The lattice parameter a of LaSe (rock salt) is to be brought to 5.9922 Å, within 0.0200 Å, by varying the share of La replaced by Y. Each run is an LDA calculation in VASP 6.6.1. Runs are possible only at the following settings: 0, 25, 50, 75 and 100 %.

The search starts at 25 %, which gives 5.9097 Å. The value is below the target, but one run cannot show the direction. At 75 % the result is 5.7448 Å. The step went in the wrong direction. A run on the other side, at 0 %, yields 5.9815 Å. The result is close enough to 5.9922 Å, and the search is complete after three runs.